Which of 13 crystals that contain arsenic has a minimum direct gap of 0.8 eV within 0.1 eV? Candidates are calculated one at a time with r2SCAN+D3(BJ) in the unnamed code. For each candidate, volume per atom is already available from earlier calculations:

```
candidate          volume per atom (Å³)
As3PSe6 (Pm)                       23.6
Al2GaAs2P (Cm)                     21.7
AsS2 (C2/m)                        21.4
SrBiAsO6 (P312)                    14.1
AlAs (wurtzite)                    22.6
Zn2SiGeAs4 (I-4)                   21.6
BAs (zinc blende)                  13.5
GaInSbAs (Cm)                      28.2
K4CdAsP (R3m)                      36.2
As2Se3 (C2/m)                      24.0
B2AsN (Amm2)                       13.6
Ga3AlAs4 (P-4m2)                   22.5
Ga2InAs2P (P3m1)                   23.4
```

For crystals that contain arsenic, earlier results show that those with a larger volume per atom mostly have a smaller minimum direct gap. The next candidate is chosen on this basis.

The first candidate is SrBiAsO6, with a minimum direct gap of 2.4 eV.

The result is above the target, so the next candidate has a larger volume per atom: As2Se3, at 24.0 Å³. It gives 0.8 eV.

This crystal is the one sought. The search is complete.